This brief searches 13 crystals that contain oxygen for a band gap of 4.29 eV within 0.20 eV. Candidates are calculated one by one with r2SCAN in Quantum ESPRESSO 7.5. Structures come from an earlier relaxation with PBE+D3(BJ). The table gives the known mean atomic mass for every candidate.

<table>
<tr><th>candidate</th><th>mean atomic mass (u)</th></tr>
<tr><td>ZnO (zinc blende)</td><td>40.69</td></tr>
<tr><td>LiHO (Cmcm)</td><td>7.98</td></tr>
<tr><td>CrO3 (Ama2)</td><td>25.00</td></tr>
<tr><td>CaZrI2O2 (P4mm)</td><td>69.52</td></tr>
<tr><td>SrZrI2O2 (P4mm)</td><td>77.44</td></tr>
<tr><td>MgZrO3 (P4mm)</td><td>32.71</td></tr>
<tr><td>H2O (C222_1)</td><td>6.00</td></tr>
<tr><td>LiHO (P4/nmm)</td><td>7.98</td></tr>
<tr><td>HgO (Imm2)</td><td>108.29</td></tr>
<tr><td>PtO2 (CdI2 type)</td><td>75.69</td></tr>
<tr><td>ZnO (P6_3/mmc)</td><td>40.69</td></tr>
<tr><td>HgO (zinc blende)</td><td>108.29</td></tr>
<tr><td>MgTiO3 (P4mm)</td><td>24.03</td></tr>
</table>

Among crystals that contain oxygen, a higher mean atomic mass has mostly gone with a smaller band gap in earlier results. The choice follows this.

The search starts with CaZrI2O2, which gives 1.44 eV. That is too low. The next candidate has a lower mean atomic mass: LiHO (Cmcm) (7.98 u), which gives 4.33 eV. The result is close enough to the target, and the search among crystals stops here.